For AlCuO2 (R-3m), the entropy at 298 K depends on pressure. Which value gives 16.59 J/(K·mol of atoms), within 0.04 J/(K·mol of atoms)? PET-OMAD-S calculations in UPET decide. Only a limited set of settings is available. It consists of 0, 2, 4, 6 and 8 GPa.

We start at 0 GPa. The result is 16.82 J/(K·mol of atoms). Because the first run sat at the end of the range and came out too high, only one side can be searched. 4 GPa is tried next. It yields 16.37 J/(K·mol of atoms). Next comes a linear estimate. The last two runs point to about 2.0 GPa. At 2 GPa, the closest setting, the result is 16.59 J/(K·mol of atoms). This is within the tolerance. The search ends.